Which of 9 crystals of space group P-6m2 has a product of resistivity and mean free path of 8.3 ×10⁻¹⁶ Ω m², within 0.2 ×10⁻¹⁶ Ω m²? The product of resistivity and mean free path is calculated with PBE in VASP, one candidate at a time. The candidates and their Fermi velocities, as obtained in earlier calculations, are as follows.

| candidate | mean Fermi velocity (×10⁵ m/s) |
|---|---|
| AlCo2Ni | 1.9 |
| Al2CoCu | 4.2 |
| Al3Ag | 10.7 |
| Ni3Pt | 1.9 |
| Co2CuAg | 3.2 |
| Co2NiRu | 2.5 |
| Ni2CuMo | 3.4 |
| ZrWGe2 | 3.6 |
| TaInSe2 | 4.6 |

Earlier results for crystals of space group P-6m2 show that those with a higher Fermi velocity mostly have a larger product of resistivity and mean free path. This guides the choice of candidates.

1. First, ZrWGe2 is calculated. Its product of resistivity and mean free path is 10.8 ×10⁻¹⁶ Ω m².
2. Too high. Next is Co2NiRu, whose Fermi velocity is lower at 2.5 ×10⁵ m/s. Result: 5.9 ×10⁻¹⁶ Ω m².
3. Linear estimate from the last two results: a Fermi velocity of about 3.0 ×10⁵ m/s. Nearest remaining candidate: Co2CuAg (3.2 ×10⁵ m/s). Result: 7.6 ×10⁻¹⁶ Ω m².
4. A straight line through the last two results puts the target at a Fermi velocity of about 3.5 ×10⁵ m/s. Of the remaining crystals, Ni2CuMo comes nearest (3.4 ×10⁵ m/s) and gives 8.2 ×10⁻¹⁶ Ω m².

This is the crystal the search was looking for.